The target was a minimum direct gap of 4.96 eV, within 0.05 eV, among 9 crystals of space group R3m. Calculations used PBE+D3(BJ) in VASP, one candidate at a time.

Earlier calculations had already given the volume per atom for every candidate. These values are shown in the table.

| candidate | volume per atom (Å³) |
|---|---|
| GaBiCS | 22.1 |
| ZnSnTe2 | 32.0 |
| W4Se7S | 19.6 |
| LiHO | 7.4 |
| ZnIn2S4 | 22.7 |
| Sc2Te2Se | 26.9 |
| BiSb3Te2Se4 | 28.4 |
| Sb2Te2S | 28.4 |
| Sb3AsSe3 | 28.7 |

The choice of candidates followed a trend seen in earlier results for crystals of space group R3m: where the volume per atom was larger, the minimum direct gap was mostly smaller.

First, Sb2Te2S was calculated. Its minimum direct gap came out as 0.44 eV. The result lay below the target. The next candidate, W4Se7S, had a smaller volume per atom (19.6 Å³) and gave 1.34 eV. Below target, so the search moved to a smaller volume per atom: LiHO (7.4 Å³) gave 4.96 eV. It matched 4.96 eV within the tolerance, which identified it as the crystal looked for. The search took three runs.